Which crystal should we pick? The candidates are 13 crystals of space group C2/m. The goal is a band gap of 0.36 eV, within 0.07 eV. We compute the band gap of each candidate separately, with rev-vdW-DF2 in VASP. We already know the formation energy of every candidate from earlier calculations. Here they are.

| candidate | formation energy (eV/atom) |
|---|---|
| Ge2Pb2Se3S3 | -0.25 |
| Ga2Se5 | -0.38 |
| Mg3GeO4 | -2.21 |
| WMoTeSe3 | -0.49 |
| GaInBr2Cl2 | -1.00 |
| CoC2S2N2 | 0.11 |
| GeSnBi4Te8 | -0.22 |
| TiPt3Se8 | -0.52 |
| InB2N3 | -0.45 |
| MnCl2 | -1.17 |
| Ni2BrCl3 | -0.72 |
| MoSnS4 | -0.55 |
| SiSI2 | -0.22 |

For crystals of space group C2/m, past results show a trend. When the formation energy is higher, the band gap is mostly smaller. We let this guide the search.

We start with Ga2Se5. The result is 0.96 eV.

Too high, so the next pick has a higher formation energy. That is CoC2S2N2, at 0.11 eV/atom, and it comes out at 0.00 eV.

Since the value is too low, a crystal with a lower formation energy is chosen next. This is GeSnBi4Te8, with -0.22 eV/atom, and it gives 0.40 eV.

So this is the crystal that matches the target of 0.36 eV. The search ends.